Among 14 crystals that contain gallium, the aim was to find one with a bulk modulus of 161.7 GPa within 6.0 GPa. The bulk modulus was calculated for one candidate at a time with PBEsol in Quantum ESPRESSO.

The formation energy of each candidate, known from earlier calculations, is listed below.

| candidate | formation energy (eV/atom) |
|---|---|
| GaInO3 (P6_3/mmc) | -1.79 |
| AlGa2As2N (I-4m2) | -0.19 |
| NbGaO4 (I-4m2) | -2.33 |
| Ga2In4As3P3 (P3m1) | -0.22 |
| GaIn3As3N (Pmm2) | -0.03 |
| GaB2PN2 (I-4m2) | -0.40 |
| LiGaC (half-Heusler) | 0.10 |
| AlGaIn2N4 (P-42m) | -0.49 |
| GaAlN2 (P-4m2) | -1.04 |
| GaP (wurtzite) | -0.40 |
| GaBP2 (P-4m2) | -0.21 |
| AlGa2N3 (P3m1) | -0.90 |
| GaB2N3 (Imm2) | -0.91 |
| GaAlN2 (R3m) | -1.04 |

Earlier results for crystals that contain gallium showed that those with a higher formation energy mostly had a lower bulk modulus. This guided the choice of candidates.

1. The search began with Ga2In4As3P3, which gave 63.6 GPa.
2. The next candidate, GaAlN2 (P-4m2), was chosen for its lower formation energy of -1.04 eV/atom, because the previous value was too low. It gave 194.5 GPa.
3. A linear estimate from the two most recent results put the target near a formation energy of -0.83 eV/atom. The closest remaining candidate was AlGa2N3, with -0.90 eV/atom, which yielded 193.4 GPa.
4. Since the value exceeded the target, the next candidate had a higher formation energy. This was AlGaIn2N4 (-0.49 eV/atom), which gave 161.2 GPa.

This crystal was therefore the one sought, and the search ended.